For Pt2Si (P-62m), the share of Si replaced by Ge is sought that yields a volume per atom of 14.88 Å³, with a tolerance of 0.05 Å³. Answers are obtained from PET-OMat-S calculations carried out with UPET 0.3.1. Calculations could be carried out only at 0, 33.3, 66.7 and 100 %.

We begin at 66.7 %, which gives 15.58 Å³. The result exceeds the target. As the direction of the dependence is not yet known, a further run at 100 % is performed, yielding 15.90 Å³.

Since the previous step led away from the target, the next calculation is placed on the other side, at 33.3 %, yielding 15.19 Å³. A linear estimate from the last two runs gives about 4 %. The nearest setting that can be used is 0 %, yielding 14.87 Å³. The result agrees with the target of 14.88 Å³ within the tolerance, which concludes the search.

The table below lists each of the runs discussed, in the order of execution.

```json
[
  {"share replaced (%)": 66.7, "volume per atom (Å³)": 15.58},
  {"share replaced (%)": 100, "volume per atom (Å³)": 15.90},
  {"share replaced (%)": 33.3, "volume per atom (Å³)": 15.19},
  {"share replaced (%)": 0, "volume per atom (Å³)": 14.87}
]
```